We searched 11 crystals of space group I4mm for a product of resistivity and mean free path of 9.412 ×10⁻¹⁶ Ω m² within 0.500 ×10⁻¹⁶ Ω m², calculating one candidate at a time with r2SCAN in VASP. Each candidate's volume per atom, from earlier calculations:

\begin{tabular}{lr}
\hline
candidate & volume per atom (Å³) \\
\hline
HfTaNbN3 & 11.1 \\
ZrHfTiN3 & 11.2 \\
WSiGe & 14.2 \\
HfWSi & 16.7 \\
Ti2VCN2 & 9.4 \\
Zr2NbCN2 & 11.9 \\
WSiC & 12.6 \\
HfTiNbN3 & 10.7 \\
NbMo2CN2 & 10.8 \\
HfTiSnN3 & 11.7 \\
Ti2MoCN2 & 9.9 \\
\hline
\end{tabular}

The choice is guided by earlier results for crystals of space group I4mm: where the volume per atom is larger, the product of resistivity and mean free path is mostly larger.

Starting with Ti2VCN2, the product of resistivity and mean free path comes out as 8.373 ×10⁻¹⁶ Ω m². Too low. Next is HfTiNbN3, with the larger volume per atom of 10.7 Å³, giving 8.132 ×10⁻¹⁶ Ω m². With HfTiNbN3, the value went the wrong way, which shows that the volume per atom is not the only factor. We go on. Since the value is too low, we pick NbMo2CN2 with its larger volume per atom (10.8 Å³) and obtain 9.124 ×10⁻¹⁶ Ω m². The search ends with NbMo2CN2: 9.124 ×10⁻¹⁶ Ω m², after three runs.